Among 13 films with (11-20) faces, we search for one with a surface energy of 0.356 J/m² within 0.080 J/m², calculating each candidate separately with PET-OMat-S in UPET.

From earlier calculations we already have the mean nearest-neighbour distance for every candidate:

| candidate | crystal structure | film | mean nearest-neighbour distance (Å) |
|---|---|---|---|
| Al4CoRu(11-20) | R-3m | 4.1 Å | 2.3803 |
| MgAl(11-20) | R-3m | 9.2 Å | 2.8768 |
| ZnFeTe2(11-20) | P-3m1 | 10.4 Å | 2.5732 |
| MgTiIn2N4(11-20) | P-6m2 | 5.3 Å | 2.0260 |
| V2C(11-20) | CdI2 type | 4.3 Å | 1.9619 |
| CdPbTeS(11-20) | R3m | 6.3 Å | 2.6955 |
| SiC(11-20) | P-6m2 | 6.2 Å | 1.6854 |
| Zn2CdHgS4(11-20) | P3m1 | 4.0 Å | 2.3493 |
| Mg2AsI(11-20) | R3m | 11.2 Å | 2.6124 |
| SiSnC2(11-20) | R3m | 10.0 Å | 1.9264 |
| Cd4Te2SeS(11-20) | R3m | 8.8 Å | 2.6660 |
| Ga2InSb3(11-20) | P3m1 | 8.8 Å | 2.7137 |
| Na6SiTe(11-20) | P-6m2 | 8.0 Å | 3.0306 |

Here we rely on earlier results for films with (11-20) faces, in which a larger mean nearest-neighbour distance mostly goes together with a lower surface energy.

A first calculation on CdPbTeS(11-20) returns 0.124 J/m².

To bring the value up, the next candidate has a smaller mean nearest-neighbour distance: Mg2AsI(11-20) (2.6124 Å). It returns 0.264 J/m².

By a straight line through the two latest results, the target lies near a mean nearest-neighbour distance of 2.5578 Å. Trying ZnFeTe2(11-20) (2.5732 Å) gives 0.348 J/m².

Here we have found the crystal in question, and no further run is needed.